Target: a formation energy of -0.5212 eV/atom, within 0.1000 eV/atom, among 10 crystals of space group C2/c. Candidates are calculated sequentially with PBEsol in VASP 6.6.1. The volume per atom of each candidate is known from earlier calculations and is listed below.

```
candidate  volume per atom (Å³)
HfSiO4                     18.6
Li2CS3                     19.1
PtAs2                      19.6
Al5Cu6                     14.2
LiNbSe3                    21.0
ThTi2O6                    12.0
KAgGeO3                    15.2
Mg2SeS                     18.8
Li2CO3                      9.7
AlCuW2O8                   10.4
```

Among crystals of space group C2/c, a larger volume per atom has mostly gone with a higher formation energy in earlier results. The search uses this to decide which candidate to try.

The search starts with AlCuW2O8. Its formation energy comes out at -2.1627 eV/atom. Since the value is too low, KAgGeO3 is tried next because of its larger volume per atom of 15.2 Å³. Its result is -1.3408 eV/atom. From the last two results, a linear estimate places the target at about 20.0 Å³ in volume per atom. Among those left, PtAs2 is nearest, with 19.6 Å³, and returns -0.3365 eV/atom. Drawing a straight line through the two most recent results points to a volume per atom near 18.8 Å³. We therefore try Mg2SeS (18.8 Å³) and obtain -1.3672 eV/atom. Linear estimate for the volume per atom at the target: about 19.5 Å³. Nearest remaining candidate: Li2CS3, at 19.1 Å³, giving -0.5073 eV/atom. This is the crystal the search was looking for, so it ends here.